# Finding the thickness of a film with (11-20) faces that gives ZnInAsSe (R3m) a target electron affinity

Which thickness of a film with (11-20) faces brings the electron affinity of ZnInAsSe (R3m) to 3.897 eV, within 0.040 eV? The answer is sought with r2SCAN+SOC in the unnamed code. The structures used here had first been relaxed with HSE06. Calculations are available only at the following settings: 4.2, 8.3, 12.5 and 16.7 Å.

The search begins at 12.5 Å, with a result of 4.077 eV. The result exceeds the target. A second run at 16.7 Å, needed to find the direction, yields 4.182 eV. The last step went the wrong way, so 4.2 Å, on the other side, comes next. It gives 3.404 eV. Since the target falls between the runs at 4.2 Å and 12.5 Å, we try 8.3 Å, between them, and obtain 3.900 eV. That falls within the tolerance, which ends the search. It took four runs in total.

The following table summarises each of these runs in the order in which they were made.

```
thickness (Å)  electron affinity (eV)
12.5                            4.077
16.7                            4.182
4.2                             3.404
8.3                             3.900
```